Searching crystals that contain lanthanum for a target formation energy

Which of 16 crystals that contain lanthanum has a formation energy of −2.77 eV/atom, within 0.10 eV/atom? The formation energy is determined for one candidate at a time with Quantum ESPRESSO 7.5 using PBEsol.

For each of the candidates, the volume per atom has already been calculated in earlier work, and these values are collected in the table below.

| candidate | structure | volume per atom (Å³) |
|---|---|---|
| LaAlO3 | P-6m2 | 16.41 |
| CaLaNi2S6 | Fm-3m | 17.93 |
| LaAgSb2 | P4/nmm | 25.52 |
| La2Zn6Sn3 | P-62m | 21.21 |
| LaPtSb | half-Heusler | 25.76 |
| LaAlO3 | Imma | 10.83 |
| La4PdO8 | Cmmm | 13.98 |
| La2Cu2PbO6 | I4/mmm | 13.32 |
| La2MgTiO6 | R-3 | 11.98 |
| LaOF | R-3m | 15.58 |
| LaAu | Cmcm | 26.61 |
| La2MnCoSi2 | P-4m2 | 19.30 |
| LaZn5 | P6/mmm | 17.30 |
| LaYP2O8 | I-4m2 | 12.72 |
| LaTaGe2O8 | I-4m2 | 12.56 |
| La4ZrHf2O12 | R-3 | 13.46 |

For crystals that contain lanthanum, earlier results show that the volume per atom and the formation energy mostly rise together, with a larger volume per atom usually coinciding with a higher formation energy, and the search made use of this.

The first calculation, for LaPtSb, returns −1.14 eV/atom. Too high a result leads next to CaLaNi2S6, whose volume per atom of 17.93 Å³ is smaller, and the calculation gives −0.93 eV/atom. The value for CaLaNi2S6 departs from the target rather than approaching it, a reminder that the volume per atom is not the only factor involved. As the result exceeds the target, the search turns to a crystal with a smaller volume per atom, namely LaAlO3 (Imma) (10.83 Å³), and obtains −3.42 eV/atom. Drawing a straight line through the two most recent results places the target at a volume per atom of roughly 12.68 Å³, which leads to LaYP2O8 (12.72 Å³) and a result of −3.09 eV/atom. Joining the last two results by a straight line suggests a volume per atom near 14.55 Å³. The nearest remaining candidate is La4PdO8, with 13.98 Å³, for which the result is −2.73 eV/atom. As this result meets the target within the tolerance, this crystal is the one being looked for, and the search was complete after five runs.